**Searching crystals that contain phosphorus for a target effective electron mass**

The task is to find, among 13 crystals that contain phosphorus, a crystal with an effective electron mass of 0.536 mₑ, to within 0.020 mₑ, calculating one candidate at a time with PBEsol in the unnamed code. From earlier calculations we already know the band gap of each candidate, which is listed here:

```
candidate,structure,band gap (eV)
Al3GaSb3P,R3m,0.37
MgSiAsP,I2_12_12_1,1.09
Li2BiPO6,R3,1.55
GaIn3P4,Cm,0.65
AlInAsP,Pm,1.03
SiBPN4,R3,4.12
Al3InSb2AsP,Cm,0.73
Al6Sb5P,Pmm2,0.58
BiPO4,Cmcm,3.78
Mg3P2,Pn-3m,0.99
Al4SbAsP2,Pmm2,0.45
AlGaInAsP2,Cm,0.96
MgZnSiGeP4,I-4,1.21
```

So, going by earlier results for crystals that contain phosphorus, a larger band gap mostly means a larger effective electron mass, and that is how the candidate is chosen.

1. Our first pick is MgZnSiGeP4. It comes out at 0.453 mₑ.
2. The value is too low. The next choice is therefore Li2BiPO6, which has a larger band gap of 1.55 eV, and its result is 0.539 mₑ.

Li2BiPO6 comes out at 0.539 mₑ, which meets the target, and the search ends after two runs.